Among 10 crystals of space group I4mm, we search for one whose formation energy equals -2.37 eV/atom to within 0.10 eV/atom. Each candidate is calculated in turn with PBEsol in VASP 6.6.1.

As a starting point, the following table gives the mean nearest-neighbour distance of each candidate, taken from earlier calculations.

```
candidate       mean nearest-neighbour distance (Å)
CoCu3Ag                                       2.513
GdInFeO4                                      2.070
KFe2BiAs                                      2.606
Cu2Au2SnSb                                    2.668
TaNb3Ge4Sb2As2                                2.692
CuAgRu                                        2.614
Sc3GaInN5                                     2.167
Ba4BiPSe                                      3.102
HfTiPb3O7                                     2.121
HfTiGe2O6                                     1.955
```

Among crystals of space group I4mm, a larger mean nearest-neighbour distance has mostly gone together with a higher formation energy in earlier results, and the search makes use of this. The first candidate is CoCu3Ag, and its formation energy comes out as 0.15 eV/atom. This is too high, so a crystal with a smaller mean nearest-neighbour distance is chosen next: HfTiGe2O6, with a mean nearest-neighbour distance of 1.955 Å. It gives -2.33 eV/atom. This crystal is therefore the one being looked for, and the search stops.